Which of 8 films that contain cobalt had a density of states near the Fermi level of 1.223 states/eV per atom, within 0.030 states/eV per atom? To find out, we calculated the density of states near the Fermi level of one candidate at a time, using PBE in Quantum ESPRESSO. The mean nearest-neighbour distance of each candidate was already known from earlier calculations. We listed these values in the table below.

```
candidate,crystal structure,film,mean nearest-neighbour distance (Å)
CoMo2S4(100),C2/m,16.9 Å,2.30
HfCo2WSi2(010),Pmc2_1,7.1 Å,2.40
MnCoB2(100),Pmn2_1,7.6 Å,1.94
CoNiSiGe(100),P2_1,13.7 Å,2.34
ZnCo(10-10),P6/mmm,7.1 Å,2.45
CoMoSi(100),Pnma,12.1 Å,2.35
CoAuSi4(11-20),R-3m,7.8 Å,2.32
Ta2CoMo(110),Heusler,4.5 Å,2.52
```

Among films that contain cobalt, a larger mean nearest-neighbour distance had mostly gone together with a higher density of states near the Fermi level in earlier results. This pattern helped us decide which candidate to try.

We began with CoMo2S4(100) and obtained a density of states near the Fermi level of 0.605 states/eV per atom. We were below the target. Following the rule of thumb, we tried Ta2CoMo(110), whose mean nearest-neighbour distance of 2.52 Å is larger. The result was 1.304 states/eV per atom. The last two results defined a straight line, which met the target at a mean nearest-neighbour distance of about 2.49 Å. We chose ZnCo(10-10) (2.45 Å) as the closest match and obtained 0.933 states/eV per atom. This search did not find a crystal, and it is worth seeing why it stopped. The results so far, read through the search rule, placed the wanted mean nearest-neighbour distance between 2.45 Å and 2.52 Å, and no untried candidate lay in that range. The closest one was Ta2CoMo(110), with 1.304 states/eV per atom. In total the search took three runs.